### Finding the biaxial strain in the (0001) plane that gives W4Se3S5 (P3m1) a chosen effective electron mass

Using VASP with AM05, we search for the biaxial strain in the (0001) plane at which W4Se3S5 (P3m1) reaches an effective electron mass of 0.577 mₑ, within 0.007 mₑ. The crystal structures were relaxed beforehand with PBE+D3(BJ), a different method from the one used for these values. Calculations are available only at the following settings: -3, -2, -1 and 0 %.

A first run at 0 % yields 0.627 mₑ. Since the first run already sat at one end of the range of settings and its value was too high, the remaining candidates all lie on one side of it. Of these, −2 % comes next, and it gives 0.548 mₑ. A straight line through the last two runs reaches the target at about −1.3 %. The nearest available setting is −1 %, which gives 0.578 mₑ. This is within the tolerance of the target, so the search ends here.